Using PBEsol in VASP, I searched for the biaxial strain in the (0001) plane at which Mg3Al2O6 (R3m) has a minimum direct gap of 3.665 eV, within 0.010 eV. Only the settings -1.6, -0.8, 0, +0.8 and +1.6 % are open to calculation here.

I started at -0.8 %, which gives 3.695 eV. This is above the target. To learn which way to go, I made a second run at +0.8 % and obtained 3.569 eV. Since the target falls between the results at -0.8 % and +0.8 %, the next run was at 0 %, between the two. The result is 3.639 eV. Neither -0.8 % nor 0 % gives a result within the tolerance, although 3.665 eV lies between the two, and no setting lies between them. I report 0 % as the closest, at 3.639 eV. A straight line through both results meets 3.665 eV at about -0.37 %.